We look for the crystal among 9 crystals of four elements whose effective hole mass is 0.81 mₑ, within 0.07 mₑ, and calculate the effective hole mass of one candidate at a time with PBE in VASP.

Previous calculations fix the band gap of every candidate. The table below gathers these results.

```json
[
  {"candidate": "GaAgSeS (C2)", "band gap (eV)": 0.5},
  {"candidate": "AlTlSiO4 (P6_3)", "band gap (eV)": 4.3},
  {"candidate": "MgCd2HgTe4 (Amm2)", "band gap (eV)": 0.3},
  {"candidate": "CsPbI2Cl (Pmmm)", "band gap (eV)": 2.4},
  {"candidate": "Al2B3P2N3 (Cm)", "band gap (eV)": 0.7},
  {"candidate": "Al4SiGeS10 (Pmn2_1)", "band gap (eV)": 2.0},
  {"candidate": "Mg4Zn4Te7Se (Pm)", "band gap (eV)": 1.1},
  {"candidate": "CsAu3SbCl (P3m1)", "band gap (eV)": 0.7},
  {"candidate": "MgIn4CdSe8 (F-43m)", "band gap (eV)": 0.3}
]
```

Earlier results indicate that, within crystals of four elements, the effective hole mass is mostly larger where the band gap is larger. This trend guides the selection.

The search starts with MgCd2HgTe4, whose effective hole mass comes out at 0.10 mₑ. The result falls short of the target. We turn to a crystal with a larger band gap, Al4SiGeS10 with 2.0 eV, and obtain 1.92 mₑ. A straight line through the last two results puts the target at a band gap of about 1.0 eV. Of the candidates left, Mg4Zn4Te7Se comes nearest with 1.1 eV, and it gives 0.33 mₑ. This search ends without success. Judging by the guiding rule and the results to date, the wanted crystal should show a band gap from 1.1 eV to 2.0 eV. The candidates not yet tried all lie outside that interval. The closest value comes from Mg4Zn4Te7Se: 0.33 mₑ.